### Screening crystals that contain cadmium for a given elastic constant C44

This section looks for an elastic constant C44 of 16 GPa, within 1 GPa, among 12 crystals that contain cadmium. We compute the elastic constant C44 of each candidate separately, with PBE in the unnamed code.

Earlier calculations give the mean nearest-neighbour distance of each candidate. The table lists these values.

```
candidate            mean nearest-neighbour distance (Å)
Zn3Cd2Te3Se2 (R3m)                                  2.66
ZnCd2Se2S (I-4m2)                                   2.54
La2TlCdAg4 (P4/mmm)                                 3.14
Zn3CdSe2S2 (P3m1)                                   2.44
Na2CdSi (F-43m)                                     3.02
Cr2CdS4 (spinel)                                    2.44
ZnCd3Te2Se2 (P3m1)                                  2.68
MgZn2Cd3O6 (P3m1)                                   2.04
Cd2SeS (P4/mmm)                                     2.81
MgZn2Cd2S5 (R3m)                                    2.42
In2CdSe4 (I-4)                                      2.65
Cd2TeSe (R3m)                                       2.73
```

Among crystals that contain cadmium, earlier results link a larger mean nearest-neighbour distance to a lower elastic constant C44 in most cases. This guides the search.

We start with In2CdSe4. The calculated elastic constant C44 is 20 GPa. This lies above the target. We therefore try Cd2SeS, whose mean nearest-neighbour distance is larger, at 2.81 Å. Its result is 29 GPa. This result goes the wrong way. By the rule of thumb, Cd2SeS should have come closer. Clearly the mean nearest-neighbour distance is not the only factor. The search continues. Since the result is too high, La2TlCdAg4 comes next. Its mean nearest-neighbour distance of 3.14 Å is larger. The calculation gives 11 GPa. By a straight line through the last two results, the target needs a mean nearest-neighbour distance of about 3.05 Å. We pick Na2CdSi, whose mean nearest-neighbour distance of 3.02 Å is closest. It gives 16 GPa. The crystal matches the target within the tolerance. The search ends.